At which pressure does the change in volume per atom of NbS2 (P6_3/mmc) reach -3.4 %, within 0.3 %? Calculations with PBE+D3(BJ) in GPAW answer this. Only the values 2, 4, 6 and 8 GPa can be sampled in the calculations.

The starting point is 4 GPa. It gives -6.1 %.

The value is too low. With one run, the direction is not yet known. A second run at 6 GPa gives -8.3 %.

A straight line through the last two runs reaches the target at about 1.5 GPa. The nearest available setting is 2 GPa, which gives -3.5 %.

This meets the target of -3.4 % within the tolerance. The search ends.